Search across 11 crystals that contain indium. Target formation energy: -0.7863 eV/atom ± 0.0500 eV/atom. Each candidate is run with PBEsol in CP2K. Earlier calculations supply volume per atom for all candidates, listed below.

| candidate | structure | volume per atom (Å³) |
|---|---|---|
| Al8In2SbAs4P5 | Cm | 23.555 |
| GaInO3 | R32 | 11.395 |
| In5As4P | Imm2 | 28.195 |
| La2In3Sn2Pb | Pmmm | 27.511 |
| In4SbAs3 | P-43m | 30.533 |
| GaIn3Sb4 | P-43m | 33.940 |
| InAuO2 | R-3m | 14.887 |
| In2AsN | Cm | 21.528 |
| AlInAsP | I2_12_12_1 | 24.450 |
| ZnIn2GeO6 | P-6m2 | 12.231 |
| Al2GaInS6 | P-3m1 | 19.807 |

The choice follows a trend seen before in crystals that contain indium. A larger volume per atom there mostly means a higher formation energy.

Starting point GaIn3Sb4, result -0.0842 eV/atom.

Result too high. Next candidate AlInAsP, volume per atom 24.450 Å³, smaller than before. Result -0.3467 eV/atom.

The result is above target, so Al2GaInS6, with a smaller volume per atom of 19.807 Å³, is next. It gives -0.7678 eV/atom.

Search closed. Al2GaInS6 reaches -0.7678 eV/atom against a target of -0.7863 eV/atom.